Which of the crystals that contain titanium had the density of states near the Fermi level we wanted

We had 10 crystals that contain titanium and wanted one with a density of states near the Fermi level of 0.61 states/eV per atom, give or take 0.01 states/eV per atom. Each candidate took its own LDA calculation in GPAW, one after the other. Here is the mean nearest-neighbour distance for each candidate, as known from earlier calculations.

```
candidate,structure,mean nearest-neighbour distance (Å)
TiNb2N3,P-6m2,2.162
TiWO4,I-4m2,1.933
Zr2TiC3,I4/mmm,2.199
TiTaRuW,F-43m,2.685
TiTa2C3,Immm,2.171
Ti2MnAl2FePd2,P-4m2,2.565
TiNbMo2,P2/m,2.676
TiPd2Sn,Heusler,2.737
Ti3NbSi2Ge2,Pmmm,2.574
HfTiC,R3m,2.141
```

The choice was guided by earlier results for crystals that contain titanium, where those with a larger mean nearest-neighbour distance mostly also had a higher density of states near the Fermi level.

Our first calculation was for TiTaRuW and gave a density of states near the Fermi level of 0.52 states/eV per atom. The value was too low. Next came TiPd2Sn, a crystal with a larger mean nearest-neighbour distance (2.737 Å), and it gave 0.62 states/eV per atom. That matched the target of 0.61 states/eV per atom, and the search ended after two runs.